Finding the biaxial strain in the (001) plane that gives Sc2HfGeO7 (Cm) a chosen volume per atom

The volume per atom of Sc2HfGeO7 (Cm) is to be brought to 14.00 Å³, within 0.02 Å³, by varying the biaxial strain in the (001) plane. Each run is a PBE calculation in VASP 6.6.1. The accessible settings are limited to -1, 0, +1 and +2 %.

Starting at +2 %, the result is 14.15 Å³. 0 % is chosen next, because the value is too high and stretching a crystal usually gives it more volume. It gives 13.86 Å³.

A straight line through the last two runs reaches the target at about +1.0 %. The nearest available setting is +1 %, which gives 14.00 Å³. This lies within the tolerance of the target, so no further run is needed. Total: three runs.